The task is to identify which of 14 crystals that contain copper has a density of 13.3 g/cm³, within 0.2 g/cm³. The density is calculated for one candidate at a time with r2SCAN+rVV10 in VASP 6.6.1.

The mean atomic mass of each candidate is already known and is listed below.

| candidate | structure | mean atomic mass (u) |
|---|---|---|
| GaCu2 | I4/mmm | 66 |
| CuBiO2 | Pma2 | 76 |
| CdCu | CsCl type | 88 |
| Zr2CuSb3 | P-4m2 | 102 |
| MgCdCu2O4 | P4mm | 41 |
| Cu7AgO4 | P2/m | 51 |
| InCu3 | Cu3Au type | 76 |
| ZrNi4Cu | F-43m | 65 |
| GaCuS2 | P4/mmm | 49 |
| Ta2Cu | P4/mmm | 142 |
| Ti3Cu | Cu3Au type | 52 |
| Cu2Ag | I4/mmm | 78 |
| CuSn | P6/mmm | 91 |
| ZnCu | Fd-3m | 64 |

Earlier results for crystals that contain copper show that those with a higher mean atomic mass mostly have a higher density. This guides the choice of the next candidate.

For ZrNi4Cu, the first candidate, the calculated density is 8.8 g/cm³.

To raise the result, the next crystal has a higher mean atomic mass: Zr2CuSb3, at 102 u. Its calculation gives 7.7 g/cm³.

Against the expected tendency, Zr2CuSb3 gives a result further from the target. The mean atomic mass evidently does not determine the outcome on its own, and the search proceeds. With the result too low, a candidate with a higher mean atomic mass is selected, namely Ta2Cu at 142 u. It yields 13.3 g/cm³.

The crystal sought has thus been found after three runs.